Among 12 crystals with the zinc-blende structure, a crystal with a minimum direct gap of 4.7 eV within 0.1 eV is sought. The candidates are calculated one after another with GLLB-SC in GPAW. The crystal structures had previously been relaxed with PBEsol.

For all candidates the mean atomic mass is available beforehand, as given below.

| candidate | mean atomic mass (u) |
|---|---|
| CuCl | 49.50 |
| CdTe | 120.00 |
| ScN | 29.48 |
| BN | 12.41 |
| AlAs | 50.95 |
| HfC | 95.25 |
| ZnTe | 96.49 |
| CdS | 72.23 |
| AlSb | 74.37 |
| CdSe | 95.69 |
| MgSe | 51.64 |
| MgTe | 75.95 |

Among crystals with the zinc-blende structure, a higher mean atomic mass has been found in earlier results to go mostly with a smaller minimum direct gap, and the selection was guided accordingly.

1. A value of 11.4 eV is found for the first candidate, BN.
2. To lower the result, a crystal with a higher mean atomic mass is selected: HfC (95.25 u). Its calculation yields 1.1 eV.
3. The last two results, joined by a straight line, indicate a mean atomic mass of approximately 66.30 u. The candidate closest to this, CdS (72.23 u), gives 2.4 eV.
4. A linear estimate from the two most recent results suggests a mean atomic mass of roughly 31.50 u. The closest candidate left is ScN, at 29.48 u, which yields 4.7 eV.

The target of 4.7 eV is reached within the tolerance, and the search was completed after four runs with this crystal.